At which strain along a shortest lattice vector under uniaxial stress does the band gap of GeSnSe2S2 (single layer) reach 0.403 eV, within 0.009 eV? Calculations with PBEsol in GPAW 26.7.0 answer this. We are restricted to the settings -1.2, 0, +1.2 and +2.4 %, since these are the only ones for which calculations can be run.

A first calculation at 0 % yields 0.376 eV. The result falls short of the target. One run cannot show the direction, so we try +2.4 % as well and obtain 0.423 eV. By a linear estimate from the two latest runs the target lies at about +1.4 %, so the next run is made at +1.2 %, the nearest setting available. It gives 0.400 eV. That is within the tolerance, and the search stops here.